Share of Ta replaced by Hf as a handle on the lattice parameter a of Ta2VN3 (P-6)

For Ta2VN3 (P-6), we want the share of Ta replaced by Hf that gives a lattice parameter a of 5.096 Å within 0.001 Å. Calculations with PBEsol in Quantum ESPRESSO 7.5 settle this. Runs are possible only at the following settings: 0, 8.33, 16.67 and 25 %.

Our first run is at 0 %. It yields 5.080 Å. Starting from an extreme setting gave a value that is too low. That leaves settings on one side only, and the next run, with 8.33 %, gives 5.087 Å. From the last two runs, a linear estimate places the target at about 19.0 %. At 16.67 %, the nearest available setting, we obtain 5.096 Å. The result lies within the tolerance, and the search is done after three runs.